Si2GeO6 (C222): finding the strain along [001] under uniaxial stress that gives a chosen minimum direct gap

At what strain along [001] under uniaxial stress does the minimum direct gap of Si2GeO6 (C222) reach 4.49 eV, within 0.01 eV? Calculations with PBE in GPAW answer this question. The settings open to calculation are -0.8, 0, +0.8 and +1.6 %.

We begin at 0 %. The result is 4.57 eV. The result lies above the target. A single run cannot reveal the trend, so the next run is at +1.6 %. The value there is 4.49 eV. With this result the target is met within the tolerance. In total the search took two runs.